Finding the number of layers that gives MoS2 (P6_3/mmc) the right electron affinity

The aim here is to find the number of layers at which the electron affinity of MoS2 (P6_3/mmc) reaches 4.07 eV, within 0.01 eV. Calculations with revPBE in GPAW provide the answer. Before these calculations, the crystal structures had been relaxed with a different method, PBE+D3(BJ). Because runs can only be performed at 1, 2, 3 and 5 layers, the question comes down to choosing among these settings.

Starting at 5 layers, the calculation returns 4.27 eV. The search began at the edge of the range, where the result turned out too high. That narrowed the options to settings on one side only, and the following run, with 3 layers, gives 4.20 eV.

That moved in the right direction without quite getting there, and a run further on at 1 layer gives 4.07 eV. This result is close enough to the target of 4.07 eV, and the search stops.